Using PBEsol in VASP, I searched for the pressure at which the lattice parameter a of K3Bi (P6_3/mmc) equals 5.9756 Å, within a tolerance of 0.0200 Å. Only the settings 0, 1, 2 and 4 GPa can be run, and no values in between.

The calculation at 0 GPa, the first of the series, gave 6.1220 Å. With the result too high, I relied on the fact that pressure usually shortens the lattice parameters. That points towards 2 GPa, which gave 5.8753 Å.

Drawing a straight line through the last two results, one arrives at about 1.2 GPa. The closest setting available is 1 GPa, and it gave 5.9804 Å. As this is within the tolerance, no further runs were needed. The search took three runs in total.